## Screening films with (11-20) faces by electron affinity

Among 12 films with (11-20) faces, which has an electron affinity of 4.902 eV? We accept a deviation of 0.090 eV. The electron affinity comes from vdW-DF-cx calculations in SIESTA, one candidate at a time. Before these calculations, each structure was relaxed with PBEsol.

The table below shows the band gap of each candidate, as found in earlier calculations.

```
candidate           crystal structure                     film  band gap (eV)
Al2Ga3SbAs4(11-20)                R3m                    4.1 Å           1.67
AlInO3(11-20)                     R3c                    7.7 Å           1.78
HfSiC2(11-20)                       –  10 Å, Hf at the surface           0.78
MgS2(11-20)                      R-3m                    7.9 Å           1.17
Li2NbBiO6(11-20)                  R-3                    7.8 Å           0.94
In5SbP4(11-20)                    R3m                    8.5 Å           1.16
GaInSbAs(11-20)                  P3m1                    6.5 Å           0.71
LiAlS2(11-20)                     R3m                    7.5 Å           2.49
GaBSbN(11-20)                    P3m1                    3.4 Å           1.51
AlAuTe2(11-20)                    R3m                    4.5 Å           1.99
B2PN(11-20)                       R3m                    7.2 Å           0.17
SnC(11-20)                   wurtzite          3.5 Å, H-capped           3.88
```

Earlier results on films with (11-20) faces show band gap and electron affinity moving in opposite directions in most cases. So a larger band gap points to a smaller electron affinity.

1. The first calculation, for GaInSbAs(11-20), gives an electron affinity of 4.249 eV.
2. The result falls short of the target, so a smaller band gap is needed. B2PN(11-20) has 0.17 eV and gives 4.894 eV.

So B2PN(11-20) is the answer, with 4.894 eV. In total, two runs were needed.